## Selecting among crystals of space group C2 by band gap

This section searches 12 crystals of space group C2 for a band gap of 3.642 eV, with a tolerance of 0.200 eV. The calculations use PBEsol in Quantum ESPRESSO and proceed candidate by candidate.

For each candidate, the formation energy is already known from previous calculations. The table below shows these values.

```
candidate,formation energy (eV/atom)
Cs3RbO4,-1.084
K2Hg3Si2S8,-0.704
La2TaNbO8,-3.269
Ga2In3Sb5,-0.091
YScHf2O7,-3.532
TiTaSi2Ge2,-0.497
ZrTi3Si4Ge4,-0.578
CrCdSi,0.199
HfWO5,-2.739
In5Sb2As3,-0.140
HfTiSi6O16,-2.934
AlB2BiO6,-2.317
```

Among crystals of space group C2, a higher formation energy has in earlier results mostly gone together with a smaller band gap. The search draws on this tendency. Starting with Ga2In3Sb5, we obtain 0.000 eV. Since the value is too low, the next candidate should have a lower formation energy. For HfWO5 (-2.739 eV/atom), the result is 2.518 eV. The next candidate, YScHf2O7, has a lower formation energy of -3.532 eV/atom, since the last result was too low. It gives 4.476 eV. The straight line through the previous two results points to a formation energy of about -3.194 eV/atom. The nearest candidate left is La2TaNbO8, whose formation energy is -3.269 eV/atom. The result is 3.704 eV. The target is reached with La2TaNbO8, which gives 3.704 eV.